Matching a required electronic permittivity within a set of crystals that contain selenium

For 10 crystals that contain selenium, the aim is to find one with an electronic permittivity of 7.41 (tolerance 0.09). The electronic permittivity was obtained one candidate at a time, using r2SCAN+D4 in the unnamed plane-wave code.

The following table lists the previously calculated band gap of each candidate.

| candidate | band gap (eV) |
|---|---|
| MgAlGaSe4 (I-4) | 3.0 |
| MgSe (zinc blende) | 3.4 |
| GaSe (Pnnm) | 1.6 |
| MgSe (rock salt) | 2.5 |
| SiSe2 (C222_1) | 2.3 |
| LiInSe2 (I-42d) | 2.1 |
| Zn4SeS3 (P3m1) | 2.2 |
| InSe (Pnnm) | 1.1 |
| Al4TeSe2S (P3m1) | 1.1 |
| AlAgSiTe2Se2 (C2) | 2.0 |

Among crystals that contain selenium, electronic permittivity mostly falls as band gap rises according to earlier results. This trend was used to pick the next candidate.

MgSe (zinc blende) was calculated first and gives 4.24. As the result is below the target, AlAgSiTe2Se2 was chosen next for its smaller band gap (2.0 eV). This gives 7.35. With the target of 7.41 matched within tolerance, the search ends at this crystal after two runs.